# Picking one of the crystals of space group P4/mmm by its transverse speed of sound

Among 12 crystals of space group P4/mmm, which one comes to a transverse speed of sound of 2.48 km/s, within 0.10 km/s? To find out, PET-MAD-S 1.6 calculations are run in UPET, one crystal at a time. The table below gives the known mean atomic mass of each candidate.

```
candidate  mean atomic mass (u)
CaSnSe2                    79.2
YSc2N3                     36.8
K2TaBiO6                   56.4
In2SbP                     95.6
HfTa3C4                    96.2
TiVCN                      31.2
Sr2LuVO6                   49.7
Cu2RuMo                    81.0
MgCdO2                     42.2
K2TaSbO6                   47.7
CuPbPF                     80.2
BaMg2Pb                    98.3
```

Earlier results for crystals of space group P4/mmm show that those with a higher mean atomic mass mostly have a lower transverse speed of sound. This guides the choice of the next candidate. The first candidate is MgCdO2, with a transverse speed of sound of 3.49 km/s. The result is too high. We move to a crystal with a higher mean atomic mass, K2TaBiO6 (56.4 u), which gives 3.97 km/s. For K2TaBiO6 the value went the wrong way. This shows that mean atomic mass is only a rough guide, and the search continues. Since the value lies above the target, we take Cu2RuMo, whose mean atomic mass is higher at 81.0 u. Its result is 1.98 km/s. A linear estimate through the last two points gives a mean atomic mass of about 74.8 u. The remaining crystal closest to that is CaSnSe2, at 79.2 u. It comes out at 2.44 km/s. The result is within the tolerance. This is the crystal we were searching for.